The question is at which biaxial strain in the (010) plane the density of Ag2HgSiTeSe3 (Cm) reaches 6.02 g/cm³. A tolerance of 0.01 g/cm³ is allowed. Calculations with PET-OMat-S in UPET answer it. We can run the calculation at -1.5, -0.75, 0, +0.75 and +1.5 %, and at no other setting.

First run: at -1.5 %, the value is 6.06 g/cm³.

The value so far is too high. We know that stretching a crystal usually lowers its density. The next setting is therefore 0 %. It gives 5.98 g/cm³.

A straight line through the last two runs reaches the target at about -0.75 %. The nearest available setting is -0.75 %. It gives 6.02 g/cm³.

This is close enough. The search is complete after three runs.